**The pressure at which HfSnSe4 (P-4m2) reaches a given lattice parameter c**

We seek the pressure at which HfSnSe4 (P-4m2) has a lattice parameter c of 6.955 Å, to within 0.005 Å, and determine it with PBEsol calculations in VASP. Only a discrete set of settings can be examined here, namely 0, 0.5, 1, 1.5 and 2 GPa.

We begin at 0 GPa and obtain 7.036 Å. It helps here to recall that pressure usually shortens the lattice parameters. The value obtained so far is too high, so the next run uses 0.5 GPa, on the side this indicates, and yields 7.006 Å. The last two runs, joined by a straight line, point to roughly 1.35 GPa. At 1.5 GPa, the nearest available setting, the result is 6.954 Å. With this result inside the tolerance, the search is complete. It took three runs.